Using MACE with MACE-MPA-0, we screen 9 crystals of space group P6_3/mmc one by one for a mean nearest-neighbour distance of 2.2330 Å within 0.0200 Å. Already known for all candidates is the mean atomic mass, shown below.

| candidate | mean atomic mass (u) |
|---|---|
| Zr3AlC2 | 54.11 |
| ZrMn2 | 67.03 |
| NiSi | 43.39 |
| HfMn2 | 96.12 |
| Ti3Ni | 50.57 |
| MgCu2Si | 44.87 |
| TiMn2 | 52.58 |
| MgAgBO3 | 31.83 |
| MoC | 53.98 |

Earlier results for crystals of space group P6_3/mmc show that a higher mean atomic mass mostly goes with a larger mean nearest-neighbour distance, which guides the choice.

1. First, MgCu2Si is calculated: 2.4116 Å.
2. Too high. A lower mean atomic mass is needed, so MgAgBO3 (mean atomic mass 31.83 u) is calculated, giving 1.7143 Å.
3. A straight line through the last two results puts the target at a mean atomic mass of about 41.53 u. Of the remaining candidates, NiSi (43.39 u) comes nearest and gives 2.2418 Å.

This crystal is the one sought, and the search ends.